# Screening crystals that contain silver for a chosen value of the Sommerfeld coefficient

Which of 9 crystals that contain silver has a Sommerfeld coefficient of 6.1 mJ/(K²·mol of atoms), to within 0.2 mJ/(K²·mol of atoms)? We calculate the Sommerfeld coefficient with PBEsol+DMFT in w2dynamics, one candidate at a time. Structural relaxation was carried out earlier with r2SCAN and not repeated for these calculations. DMFT describes the paramagnet at 600 K. We already have the maximum instantaneous d-shell moment for each candidate from previous calculations:

```
candidate    structure  max. instantaneous moment of a d shell (μB)
AgPd2Sn         P4/mmm                                          0.6
Al4Co2AgRu      I4/mmm                                          1.4
In2NiAgAu         P3m1                                          1.0
Ti3Ag         P6_3/mmc                                          1.7
AlCo2AgTe4       I-42m                                          1.7
AgRu         CsCl type                                          1.7
AgPd              R-3m                                          0.6
Al2Ni2CuAg5         Pm                                          1.0
TiCu4Ag          F-43m                                          1.7
```

The choice is guided by what earlier results show for crystals that contain silver, namely that a larger maximum instantaneous d-shell moment mostly comes with a larger Sommerfeld coefficient. The first candidate is Al4Co2AgRu, with a Sommerfeld coefficient of 1.2 mJ/(K²·mol of atoms). Too low. The next candidate, Ti3Ag, has a larger maximum instantaneous d-shell moment (1.7 μB) and gives 6.2 mJ/(K²·mol of atoms). So this crystal is the answer, matching 6.1 mJ/(K²·mol of atoms) closely enough.